**Selecting from crystals that contain tantalum by maximum zone-centre phonon frequency without LO shift**

The target is a maximum zone-centre phonon frequency without LO shift of 578.38 cm⁻¹, with a tolerance of 20.00 cm⁻¹. We compute candidates from 16 crystals that contain tantalum one after the other, using r2SCAN in the unnamed plane-wave code. The following table gives the bulk modulus of the candidates, as obtained in earlier calculations.

```
candidate	bulk modulus (GPa)
TiTa3Al2C2 (P3m1)	193.74
TaNb (P4/nmm)	188.95
TaB (rock salt)	263.58
ZrTaN2 (P-6m2)	303.53
Ta3NbC4 (Pm-3m)	333.42
TaNbGe (P3m1)	162.86
TiTaAlRh (P4mm)	168.57
TaVWC2 (R3m)	297.88
Ta2WN3 (R32)	372.84
TaNbMo2 (Heusler)	233.47
TaNbSb2 (Imm2)	138.62
Ti2TaNbC4 (P4/mmm)	296.68
TaNb2WC4 (P4/mmm)	335.62
TaMo2N3 (P-62m)	362.17
TiTaMo (P3m1)	188.46
Ta3VC4 (Cmmm)	324.04
```

Earlier results for crystals that contain tantalum show that those with a higher bulk modulus mostly have a higher maximum zone-centre phonon frequency without LO shift. This guides the choice of the next candidate.

1. Candidate one is TiTaMo, which yields 217.34 cm⁻¹.
2. Too low. Next comes Ta3VC4, with a higher bulk modulus of 324.04 GPa. We obtain 746.21 cm⁻¹.
3. Drawing a straight line through the last two results, we expect the target at a bulk modulus of about 281.02 GPa. The nearest candidate left is Ti2TaNbC4 (296.68 GPa), which yields 679.33 cm⁻¹.
4. From a linear estimate through the last two points, the target lies at a bulk modulus of about 255.38 GPa. TaB, at 263.58 GPa, comes closest and returns 589.81 cm⁻¹.

The value meets the target of 578.38 cm⁻¹ within the tolerance, so this crystal is the one we want.